Among 13 crystals that contain sulfur, one with a density of 6.5 g/cm³ to within 0.1 g/cm³ is sought. Each candidate in turn is calculated with PBE in VASP 6.6.1. For all candidates, the mean atomic mass is known beforehand. It is listed below.

\begin{tabular}{lrr}
\hline
candidate & structure & mean atomic mass (u) \\
\hline
MnCd3S4 & Amm2 & 65 \\
HgS & P3\_121 & 116 \\
HfSnS4 & C2/c & 71 \\
GeSnS2O2 & Cmmm & 48 \\
InCuSeS & I2\_12\_12\_1 & 72 \\
Cu2SeSO8 & Amm2 & 31 \\
ZnCd3Se2S2 & I4/mmm & 78 \\
Cd4Te2SeS & P4/mmm & 102 \\
NaReS4 & I4\_1/amd & 56 \\
TiMoCS & P-6m2 & 47 \\
Zr2HfGeS8 & P-42m & 58 \\
CaSn3S4 & Pm-3m & 66 \\
Na2Bi2SO3 & Imm2 & 68 \\
\hline
\end{tabular}

The choice of candidates rests on earlier results for crystals that contain sulfur: in these, a higher mean atomic mass usually comes with a higher density. For TiMoCS, the first candidate, the calculated density is 6.1 g/cm³. Too low a result calls for a higher mean atomic mass. The choice falls on NaReS4, whose mean atomic mass is 56 u, and it gives 3.2 g/cm³. Against the rule of thumb, NaReS4 moved the value away from the target. The mean atomic mass alone does not decide the result, and the search continues. Since the value is too low, HgS is chosen next for its higher mean atomic mass of 116 u. It yields 8.7 g/cm³. A straight line through the last two results suggests a mean atomic mass near 92 u. Cd4Te2SeS, at 102 u, is the nearest remaining candidate and yields 6.6 g/cm³. With this result the search is complete after four runs, and this crystal is the one sought.